The share of S replaced by Te at which the maximum gap near the Fermi level of ZnS (wurtzite) reaches 1.8 eV, within 0.1 eV, is determined from calculations with DD-r2SCANH in the unnamed code. The crystal structures were relaxed beforehand with HSE06. The set of settings for which runs are possible is limited to 0, 5.56, 12.5 and 25 %.

The search is started at 5.56 %, which yields 3.7 eV. The result exceeds the target. The direction of change cannot be inferred from one run alone, so a second run is made at 12.5 %. It gives 3.2 eV.

The last two runs define a straight line that meets the target near 31.9 %. The closest setting that can be used is 25 %, which gives 1.8 eV. The result therefore agrees with the target of 1.8 eV within the tolerance, so no further runs were made. In total, three runs were required.